Picking one of the crystals of space group R-3m by its refractive index

The goal is to find which of 12 crystals of space group R-3m has a refractive index of 3.0, within 0.1. The refractive index is calculated with PBEsol in Quantum ESPRESSO 7.5, one candidate at a time. For each candidate, the minimum direct gap is already known from earlier work. The table shows these values.

| candidate | minimum direct gap (eV) |
|---|---|
| NaYS2 | 3.0 |
| NaBiS2 | 1.5 |
| Sr2BrN | 1.9 |
| Sr2BN2Cl | 2.9 |
| KN3 | 4.6 |
| SrHgO2 | 2.9 |
| MgGeN2 | 2.8 |
| NaN3 | 4.4 |
| Si5GeN8 | 2.4 |
| LiN3 | 4.1 |
| Ca2NCl | 2.2 |
| YGaN2 | 1.9 |

The choice of candidate follows earlier results. For crystals of space group R-3m, the refractive index mostly falls as the minimum direct gap rises. The first crystal to be calculated is Sr2BrN. It gives 2.3. This result is too low. So the next candidate should have a smaller minimum direct gap. I chose NaBiS2, with a minimum direct gap of 1.5 eV. It gives 2.9. This crystal meets the target. No further candidates need to be checked.